The biaxial strain in the (0001) plane required for a prescribed volume per atom in WMoN2 (P-3m1)

This search targets a volume per atom of 10.369 Å³ (within 0.030 Å³) for WMoN2 (P-3m1) by varying the biaxial strain in the (0001) plane. All runs use SevenNet-l3i5 in SevenNet 0.13.0. Calculations were feasible at 0, +1.2, +2.4 and +3.6 % and at no other setting.

I start at +2.4 % and obtain 10.582 Å³.

At this point my result was too high. It is known that stretching a crystal usually gives it more volume, so the next setting I chose was +1.2 %, and it yielded 10.448 Å³.

Drawing a straight line through the two most recent results, I place the target at about +0.5 %. The calculation at 0 %, the closest setting available, yields 10.296 Å³.

Neither 0 % nor +1.2 % reaches 10.369 Å³ within the tolerance, although these neighbouring settings enclose it. I therefore report 0 %, whose result of 10.296 Å³ is the closest. From a linear interpolation between the two results, the target would be met at about +0.6 %.